Using HSE06@PBE in GPAW, we look for the strain along [0001] under uniaxial stress at which GaInO3 (R32) reaches a band gap of 3.166 eV, allowing 0.004 eV either way. The structures used here come from an earlier relaxation with r2SCAN. The available settings are -1.5, -0.75, 0, +0.75 and +1.5 %, and no others can be run.

We start at -1.5 % and get 3.252 eV. The first run already used the setting at one end of the range, and the result came out too high. That leaves only the settings on one side, so the next run uses -0.75 %, which gives 3.238 eV. The last step went the right way but not far enough, so we go further, to 0 %. It gives 3.220 eV. A linear estimate based on the last two runs lands at about +2.25 %. The run at the nearest setting, +1.5 %, gives 3.169 eV. This falls inside the tolerance, so the search is finished.